In this example, the question is at which biaxial strain in the (001) plane the band gap of GaInP2 (P-4m2) reaches 0.93 eV, within 0.01 eV. To answer it, we run calculations with revPBE in Elk. The structures used here were relaxed beforehand with a different method, PBE. For this question, the allowed settings are -2, -1, 0, +1 and +2 %. A run at any other setting is not possible.

Our first try is at 0 %, and it gives 0.85 eV. Too low so far. One run is not enough to tell the direction, so the next calculation is at -1 %, giving 0.89 eV. Next, we draw a straight line through the last two points. It meets the target near -2.0 %, so we run at -2 %, the closest setting, and get 0.92 eV. We are now within the tolerance, which ends the search after three runs.